One candidate at a time, PET-OMat-S calculations in UPET 0.3.1 give the maximum zone-centre phonon frequency without LO shift of 12 crystals that contain germanium, until one reaches 868.4 cm⁻¹ within 20.0 cm⁻¹.

Known values of the mean atomic mass for the candidates:

\begin{tabular}{lrr}
\hline
candidate & structure & mean atomic mass (u) \\
\hline
Ti3Ir3Si2Ge & P-62m & 94.3 \\
KGe2Br5 & I4/mcm & 73.0 \\
Y2Ni2Ge & Immm & 73.6 \\
Ge3Se2S & I4/mmm & 68.0 \\
Pd2Pt6Si7Ge & Pm & 103.3 \\
ZrSi7Ge3C5 & Pm & 35.4 \\
NbCo6Si2Ge4 & P-6m2 & 61.0 \\
Ni3PtGe4 & Pm & 82.7 \\
MnCuGe2O6 & R3 & 36.0 \\
ZrHfGe2O8 & P422 & 45.2 \\
GeSn2Pb & Pm & 129.3 \\
Ge2SnTe2Se & P-3m1 & 99.7 \\
\hline
\end{tabular}

For crystals that contain germanium, earlier results show that a higher mean atomic mass mostly goes with a lower maximum zone-centre phonon frequency without LO shift, and the choice of candidates follows this.

First, GeSn2Pb is calculated: 196.5 cm⁻¹.

Since the value falls short of the target, ZrHfGe2O8 follows, with a lower mean atomic mass (45.2 u) and a result of 761.6 cm⁻¹.

To raise the result, ZrSi7Ge3C5 is chosen for its lower mean atomic mass of 35.4 u. It gives 869.3 cm⁻¹.

With the target of 868.4 cm⁻¹ met within tolerance, this crystal ends the search. In total, three runs were made.